There are 12 crystals of space group Cm to choose from. The target is an effective hole mass of 0.91 mₑ, with a tolerance of 0.03 mₑ. The candidates are calculated one after another with rev-vdW-DF2 in CP2K 2026.2. The atomic positions and cells were relaxed with PBE+D3(BJ) beforehand. For each candidate, the minimum direct gap is already known from earlier work. The table shows these values.

```json
[
  {"candidate": "Hf5Se4S6", "minimum direct gap (eV)": 0.713},
  {"candidate": "WMoTe4", "minimum direct gap (eV)": 0.948},
  {"candidate": "Hf4Se7S", "minimum direct gap (eV)": 0.403},
  {"candidate": "W4Te3Se5", "minimum direct gap (eV)": 0.999},
  {"candidate": "W2MoSe2S4", "minimum direct gap (eV)": 1.444},
  {"candidate": "Mo5Te3Se7", "minimum direct gap (eV)": 1.226},
  {"candidate": "In3Se2S", "minimum direct gap (eV)": 0.326},
  {"candidate": "ZrHf2Se4S2", "minimum direct gap (eV)": 0.624},
  {"candidate": "W3MoSe2S6", "minimum direct gap (eV)": 1.377},
  {"candidate": "W2MoSeS5", "minimum direct gap (eV)": 1.454},
  {"candidate": "W2MoSe3S3", "minimum direct gap (eV)": 1.400},
  {"candidate": "Hf3Se5S", "minimum direct gap (eV)": 0.756}
]
```

We use a trend to guide the search. For crystals of space group Cm, earlier results link a larger minimum direct gap to a larger effective hole mass in most cases.

The first crystal to be calculated is Mo5Te3Se7. It gives 0.97 mₑ.

The value lies above the target. A crystal with a smaller minimum direct gap is therefore next. This is W4Te3Se5, at 0.999 eV. The result is 0.93 mₑ.

The target of 0.91 mₑ is met within the tolerance. The search over crystals took two runs.